This search goes through 14 crystals that contain lithium, one at a time, until one shows a density of 7.821 g/cm³ within 0.200 g/cm³. Method: PBE+D3 in GPAW 26.7.0. For guidance, the known mean atomic mass of all candidates:

| candidate | mean atomic mass (u) |
|---|---|
| Li2S (antifluorite) | 15.31 |
| LiCl (wurtzite) | 21.20 |
| LiMg2Ga (Heusler) | 31.32 |
| Li3AlGa2O6 (C2/m) | 23.60 |
| BaLiGaP2 (I-4m2) | 55.19 |
| Li2InPb (P4/mmm) | 83.97 |
| LiMg2Zn (Heusler) | 30.23 |
| Li2Te (antifluorite) | 47.16 |
| Li2SnPb (P4/mmm) | 84.95 |
| Li2CdPb (Heusler) | 83.37 |
| Li2InPb (Heusler) | 83.97 |
| LiAlO2 (P4/mmm) | 16.48 |
| LiAg2 (P-3m1) | 74.23 |
| Li2ZnSiGeO6 (P2) | 25.09 |

The choice follows earlier results for crystals that contain lithium: those with a higher mean atomic mass mostly have a higher density as well. The first candidate is LiAlO2. Its density comes out as 3.586 g/cm³. To raise the result, the next crystal has a higher mean atomic mass: LiAg2, at 74.23 u. Its calculation gives 7.713 g/cm³. That matches the target of 7.821 g/cm³ within the tolerance. Search done after two runs.